## Reaching a chosen strain normal to the plane in SiO2 (P3_221) by adjusting biaxial strain in the (0001) plane

The question here concerns SiO2 (P3_221): what biaxial strain in the (0001) plane brings its strain normal to the plane to 0.24 %, give or take 0.05 %? Calculations with PBE, carried out in CP2K, provide the answer. Runs can be made at -2, -1, +1 and +2 %, but not at values in between or beyond these.

We begin at +1 %, where the calculation yields -0.22 %. The result up to this point is too low. It is known that a crystal that is stretched in a plane usually gets thinner across it, so the setting has to be shifted accordingly, and with -2 % the calculation gives 0.54 %.

The linear estimate based on the two most recent runs is about -0.8 %. Since -1 % is the nearest setting available, we calculate there and find 0.26 %. This meets the target of 0.24 % within the tolerance, and so the search is finished.

The runs described above are gathered in the table that follows, arranged in the order in which they were performed.

```
strain (%)  normal strain (%)
1                       -0.22
-2                       0.54
-1                       0.26
```